The question is which strain along [0001] under uniaxial stress gives Gd2C (R-3m) a density of 7.812 g/cm³, within a tolerance of 0.008 g/cm³. Each step is a calculation with r2SCAN, carried out in the unnamed plane-wave code. Because runs can only be performed at -3, -2, -1 and 0 %, the question comes down to choosing among these settings.

To begin with, a run at 0 % gives 7.661 g/cm³. It is known that stretching a crystal usually lowers its density. Since the value found so far is too low, the search shifts accordingly to −2 %, where the result is 7.776 g/cm³.

On a linear estimate, the target lies at about −2.6 %. The nearest setting that can be used is −3 %, and it gives 7.811 g/cm³. That is within the tolerance, so the search ends there, after three runs.